**Target volume per atom of ZrHfTiN3 (P3m1) via control of biaxial strain in the (0001) plane**

Objective: find the biaxial strain in the (0001) plane at which the volume per atom of ZrHfTiN3 (P3m1) reaches 10.78 Å³ within 0.01 Å³. Each run is a PBEsol calculation in Quantum ESPRESSO 7.5. Runs are available only at the following settings: -0.5, 0, +0.5 and +1 %.

The initial calculation at +1 % yields 10.98 Å³. The current result is too high. It is known that stretching a crystal usually gives it more volume. Accordingly, 0 % is chosen next. Result: 10.85 Å³. The last two results, joined by a straight line, put the target near -0.54 %. The run is made at -0.5 %, the closest available setting, and gives 10.79 Å³. This is within the tolerance, and the search ends.

All runs described above are listed below in order of execution.

```
strain (%)  volume per atom (Å³)
1                          10.98
0                          10.85
-0.5                       10.79
```